## Searching among crystals that contain titanium for a given band gap

The goal is a crystal with a band gap of 1.47 eV, within 0.10 eV, from among 12 crystals that contain titanium. Each candidate is computed separately using PBE in GPAW 26.7.0. The table lists the mean nearest-neighbour distance of each candidate, taken from earlier calculations.

<table>
<tr><th>candidate</th><th>mean nearest-neighbour distance (Å)</th></tr>
<tr><td>TiTe (NiAs type)</td><td>2.794</td></tr>
<tr><td>TiSi2SnO8 (Pm)</td><td>1.863</td></tr>
<tr><td>Li2TiCu2S4 (Cm)</td><td>2.329</td></tr>
<tr><td>TiTa2NbSi8 (C222)</td><td>2.554</td></tr>
<tr><td>TiSi4GeN8 (I-4)</td><td>1.779</td></tr>
<tr><td>ZrHf2TiO8 (Cmm2)</td><td>2.037</td></tr>
<tr><td>HfTiGe2O8 (I-4)</td><td>1.851</td></tr>
<tr><td>TiIr6SiGe5 (P-6m2)</td><td>2.516</td></tr>
<tr><td>TiSnO4 (Pmn2_1)</td><td>2.009</td></tr>
<tr><td>TiWC2 (R-3m)</td><td>2.172</td></tr>
<tr><td>Ti2CoNiO6 (R3)</td><td>1.921</td></tr>
<tr><td>TiSi (Cmmm)</td><td>2.642</td></tr>
</table>

For crystals that contain titanium, earlier results indicate that the band gap is mostly smaller where the mean nearest-neighbour distance is larger. This serves as a guide.

The search starts with ZrHf2TiO8, which gives 2.52 eV.

To bring the value down, a candidate with a larger mean nearest-neighbour distance is taken: Li2TiCu2S4, at 2.329 Å. The result is 1.52 eV.

This crystal fulfils the condition. The search ends after two runs.